# How I found the biaxial strain in the (001) plane for a chosen density in Ge2SiN4 (I-42d)

Here the goal is a density of 5.191 g/cm³ for Ge2SiN4 (I-42d), to within 0.008 g/cm³, by adjusting the biaxial strain in the (001) plane. I did the calculations with PBEsol in VASP. Keep in mind that I can only compute at -3.6, -2.4, -1.2 and 0 %.

I started at −1.2 % and got 5.140 g/cm³. At this point the value is too low. Since stretching a crystal usually lowers its density, I moved to −3.6 %, which gave 5.253 g/cm³. A linear estimate from the last two runs gives roughly −2.3 %, so the next run was at −2.4 %, the closest I can do, with 5.196 g/cm³. Since this is within the tolerance, I ended the search here.